Using UPET with PET-OMat-S, we search for the biaxial strain in the (001) plane that brings the volume per atom of Ni3IrSi2Ge2 (Pm) to 13.788 Å³ within 0.020 Å³. The accessible settings are restricted to 0, +1, +2 and +3 %.

We begin at 0 % and obtain 13.573 Å³. The value is too low. Since stretching a crystal usually gives it more volume, the next setting is +2 %, which gives 13.799 Å³. This is within tolerance of the target, and no further runs are needed.